We search for the thickness of a film with (10-10) faces that brings the electron affinity of CdTe (wurtzite) to 3.708 eV within 0.030 eV, using r2SCAN+D4 in the unnamed code. The setup permits calculations at 4, 8.1, 12.1 and 16.2 Å and at no other settings.

The first run, at 4 Å, gives 3.362 eV.

Because the first run sits at an end of the range and falls short, the search continues on the one remaining side. Setting 8.1 Å follows and yields 3.716 eV.

This lies within the tolerance around the target of 3.708 eV, so the search stops after two runs.